## Finding the strain along [010] under uniaxial stress that gives SnSeS (Cc) the wanted uniaxial stress

At which strain along [010] under uniaxial stress does the uniaxial stress of SnSeS (Cc) reach -0.07 GPa, within 0.02 GPa? We answer this with MACE-MPA-0 calculations in MACE. The workflow accepts only -1.6, -0.8, +0.8 and +1.6 % as settings, so the answer has to come from this list.

We begin with +1.6 %, which gives 0.14 GPa. So far the result is too high. We know that more stretching needs more tensile stress, so the next run uses +0.8 % and gives 0.07 GPa. A straight line through the last two runs reaches the target at about -0.80 %. The nearest available setting is -0.8 %, which gives -0.08 GPa. This lies within the tolerance, so the search stops here after three runs.